Which of 13 crystals of space group P3m1 has a minimum direct gap of 3.3 eV, to within 0.1 eV? Candidates are calculated one after another with PBE+D3(BJ) in GPAW 26.7.0.

For all candidates, the mean atomic mass is available in advance, as shown below.

\begin{tabular}{lr}
\hline
candidate & mean atomic mass (u) \\
\hline
ZrMoTeO8 & 40.3 \\
ZnBeTeSe & 70.2 \\
Ga7InTe8 & 101.5 \\
Al3SbAs2 & 58.8 \\
Ga6In2Se5S3 & 71.2 \\
Al8Te2Se5S & 56.1 \\
Ga7InSe8 & 77.2 \\
Zr2HfSeS5 & 66.7 \\
TiPI & 68.6 \\
ZnBeSe2 & 58.1 \\
Ga7InS8 & 53.7 \\
Mo4TeSe3S4 & 73.0 \\
Mo4Se7S & 80.7 \\
\hline
\end{tabular}

The search is guided by earlier results for crystals of space group P3m1: in these, a higher mean atomic mass is mostly accompanied by a smaller minimum direct gap.

The search begins with Al3SbAs2, for which the calculated minimum direct gap is 0.8 eV.

This lies below the target. With its lower mean atomic mass of 40.3 u, ZrMoTeO8 is calculated next and gives 3.3 eV.

This crystal therefore meets the target of 3.3 eV within the tolerance and is the one sought.